Searching crystals that contain indium for a target formation energy

Which of 8 crystals that contain indium has a formation energy of -0.47 eV/atom, within 0.02 eV/atom? We calculate the formation energy candidate by candidate with PET-OMAD-S in UPET.

The following table gives the known mean atomic mass of each candidate:

| candidate | mean atomic mass (u) |
|---|---|
| AlIn4SbAs3P (P1) | 86.38 |
| InAs (NiAs type) | 94.87 |
| Ga5InN6 (P3m1) | 45.62 |
| GaInSb2 (F-43m) | 107.02 |
| AlIn2SbAs2 (P3m1) | 88.04 |
| Ga4InAs2P3 (R3m) | 63.65 |
| Al2In2BN5 (I-4m2) | 36.44 |
| AlInCu (half-Heusler) | 68.45 |

Earlier results indicate that, among crystals that contain indium, the formation energy is mostly higher when the mean atomic mass is higher. We let this guide the search. We begin with Al2In2BN5 and find -0.55 eV/atom. To raise the result, we pick Ga5InN6, whose mean atomic mass is higher at 45.62 u. The calculation gives -0.47 eV/atom. The value meets the target of -0.47 eV/atom within the tolerance, so this crystal is the one we want.